The strain along [0001] under uniaxial stress is varied until the transverse strain of ScBP2 (P-3m1) lies within 0.030 % of -0.144 %. The transverse strain is obtained with PBE+D3(BJ) in VASP. Only the settings -1.5, -0.75, +0.75 and +1.5 % are available for calculation.

Starting at +1.5 %, the result is -0.311 %. The search has so far given a value that is too low. We used the fact that a crystal that is stretched in one direction usually shrinks across it to choose the next setting. That setting is -0.75 %. The result is 0.153 %. Drawing a straight line through the last two runs gives about +0.69 %. At +0.75 %, the nearest available setting, the result is -0.147 %. The target is met within the tolerance. The search ends with this run.